Which of 13 crystals that contain manganese has a net spin moment per atom of 2.81 μB, within 0.08 μB? The net spin moment per atom is calculated with r2SCAN+SOC in VASP 6.6.1, one candidate at a time. The crystal structures were relaxed beforehand with r2SCAN. The density of states near the Fermi level of each candidate is known from earlier calculations and is listed below.

| candidate | DOS within 0.2 eV of the Fermi level (states/eV per atom) |
|---|---|
| Mn3Ge (Cu3Au type) | 0.613 |
| MnGa2 (P4/mmm) | 0.399 |
| MnAlNi2 (Heusler) | 0.633 |
| MnNi4Ge3 (Im-3m) | 0.399 |
| MnCo2Sn (Heusler) | 0.454 |
| Mn3Sn (Cu3Au type) | 1.059 |
| MnAl2 (P4/mmm) | 0.447 |
| MnAlRu2 (Heusler) | 0.391 |
| MnCo2Pb (Heusler) | 0.661 |
| MnB2 (P6/mmm) | 0.400 |
| Mn2AlCo4Ge (P4/mmm) | 0.440 |
| MnO (wurtzite) | 0.045 |
| MnAlFe2 (Heusler) | 0.932 |

The choice is guided by earlier results for crystals that contain manganese. In these, a higher density of states near the Fermi level mostly accompanies a larger net spin moment per atom.

The calculation for MnAlFe2, the first candidate, yields 1.92 μB. The value lies below the target. Next comes Mn3Sn, which has a higher density of states near the Fermi level, namely 1.059 states/eV per atom, and gives 2.82 μB. The result matches the target of 2.81 μB within the tolerance. This crystal is the one looked for.